We look for the pressure that gives Rb (bcc) a density of 3.2 g/cm³, to within 0.1 g/cm³, using PBEsol in VASP. We can run the calculations only at 0, 2, 4, 6 and 8 GPa.

The run at 0 GPa gives 1.6 g/cm³. The current value is too low. Because pressure raises the density, the search continues with 4 GPa and gets 2.8 g/cm³. From the last two runs a straight line gives roughly 5.3 GPa. We take 6 GPa as the nearest setting. Result: 3.2 g/cm³. The value is close enough to 3.2 g/cm³, so the search closes after three runs.

All runs so far appear here in order:

```
pressure (GPa)  density (g/cm³)
0                           1.6
4                           2.8
6                           3.2
```